### Crystals of three elements selected by elastic constant C11

Calculations with PET-OMAD-S in UPET 0.3.1, carried out for one candidate at a time, are used to find which of 11 crystals of three elements has an elastic constant C11 of 376.83 GPa within 9.00 GPa. The table below lists the volume per atom of each candidate, taken from earlier calculations.

\begin{tabular}{lr}
\hline
candidate & volume per atom (Å³) \\
\hline
Hg2AsI (R3m) & 33.190 \\
SrAl2P2 (P6\_3/mmc) & 22.297 \\
TaCo2Ru (P4/mmm) & 12.526 \\
GaBAs2 (P-4m2) & 17.804 \\
AlCuTe2 (I-42d) & 26.977 \\
In2CdSe4 (I-4) & 28.211 \\
SrCd2Si2 (I4/mmm) & 21.693 \\
ZrHfGe2 (P4/mmm) & 19.534 \\
InAg3Au (R3m) & 17.835 \\
NbFeSb (half-Heusler) & 17.048 \\
TiTaGe2 (R-3m) & 17.116 \\
\hline
\end{tabular}

For crystals of three elements, previous results show a lower elastic constant C11 in most cases where the volume per atom is larger. This relation directs the search.

The initial calculation, for GaBAs2, yields 178.83 GPa. A result below the target calls for a crystal with a smaller volume per atom. The next candidate, TaCo2Ru (12.526 Å³), gives 372.29 GPa. This crystal is therefore the one sought, and the search ends.